The aim is to find the share of Hf replaced by Zr at which Hf3Se2S4 (C2/m) has a mean nearest-neighbour distance of 2.5765 Å, within 0.0008 Å. The mean nearest-neighbour distance is calculated with PBE+D3(BJ) in the unnamed code. Calculations are available only at 0, 33.3, 66.7 and 100 %.

The search begins at 66.7 %, with a result of 2.5707 Å. The value is below the target. Since a single run gives no direction, a second run follows at 33.3 %, with 2.5646 Å. Drawing a straight line through the last two results gives about 98 % for the target. We use 100 %, the nearest available setting, and obtain 2.5760 Å. This meets the target of 2.5765 Å within the tolerance, and no further runs are needed.